Which of 10 crystals that contain oxygen has an effective hole mass of 0.9 mₑ, within 0.1 mₑ? The effective hole mass is calculated for one candidate at a time, with HSE06 in the unnamed plane-wave code. The calculations used structures relaxed beforehand with r2SCAN+rVV10. The following table shows the band gap for each candidate, taken from earlier calculations.

```
candidate  structure  band gap (eV)
PbO           P6_3mc          2.381
NaCNO             Cm          6.130
NiPtO4         P-3m1          1.278
AgCNO             Cm          3.745
CO2           rutile          8.427
Sr3PbO4         Amm2          2.666
CuCNO             Cm          4.012
SrPbO2        Pmc2_1          2.142
SrPb3O4           Pm          2.699
CoMoTeO6    P2_12_12          3.289
```

Among crystals that contain oxygen, a larger band gap mostly goes with a larger effective hole mass, according to earlier results. The search made use of this. NaCNO is calculated first. Its effective hole mass comes out as 2.4 mₑ. The result is above the target. So the next candidate has a smaller band gap: AgCNO, at 3.745 eV. It gives 1.4 mₑ. A linear estimate from the last two results gives a band gap of about 2.553 eV. The closest remaining crystal is Sr3PbO4, at 2.666 eV. Its result is 0.3 mₑ. The last two results define a straight line. It reaches the target near a band gap of 3.255 eV. CoMoTeO6, with 3.289 eV, is closest. It yields 4.5 mₑ. A straight line through the two latest results points to a band gap near 2.755 eV. SrPb3O4 has a band gap of 2.699 eV, the closest among those left. The result is 0.9 mₑ. This crystal is the one sought. The search needed five runs in total.